Among 14 films that contain magnesium, we look for one with an electron affinity within 0.100 eV of 1.175 eV. Calculations with r2SCAN in VASP 6.6.1 are run for one candidate at a time.

From earlier calculations we know the band gap of each candidate. These values are collected below.

| candidate | crystal structure | film | band gap (eV) |
|---|---|---|---|
| MgZn2Te3(100) | Imm2 | 10.9 Å | 2.433 |
| MgCd2S3(010) | Imm2 | 6.1 Å | 2.654 |
| Mg3Se2S(10-10) | P-3m1 | 6.6 Å | 1.228 |
| Mg2Zn2SeS3(11-20) | P3m1 | 3.9 Å | 3.606 |
| Li2MgZrO4(100) | I-4m2 | 4.2 Å | 4.395 |
| Mg2Sn(111) | antifluorite | 15.6 Å | 0.456 |
| MgZn2O3(010) | Imm2 | 9.7 Å | 2.244 |
| MgSiO3(0001) | R-3 | 13.7 Å | 4.575 |
| MgSiN2(11-20) | R-3m | 4.2 Å | 0.856 |
| MgHf2O5(001) | Cmcm | 15.5 Å | 4.216 |
| MgCd5SeS5(10-10) | P31m | 12.4 Å | 2.270 |
| MgSnAs2(110) | I-42d | 8.6 Å | 1.115 |
| Mg3Zn2CdTe6(10-10) | P31m | 6.7 Å | 2.772 |
| MgZnO2(11-20) | R-3m | 7.5 Å | 1.203 |

Among films that contain magnesium, a larger band gap mostly goes with a smaller electron affinity, according to earlier results. We use this to choose the next candidate.

1. First, MgCd2S3(010) is calculated. The result is 3.677 eV.
2. The value exceeds the target, which points to a crystal with a larger band gap. MgSiO3(0001) has 4.575 eV, and its calculation gives 0.625 eV.
3. The linear estimate from the last two results is a band gap of about 4.229 eV. Of the crystals left, MgHf2O5(001), at 4.216 eV, is nearest, and it gives 1.425 eV.
4. A straight line through the last two results puts the target at a band gap of about 4.328 eV. Among the remaining candidates, Li2MgZrO4(100) comes nearest, with 4.395 eV, and gives 1.148 eV.

The search is therefore complete after four runs, and this crystal is the answer.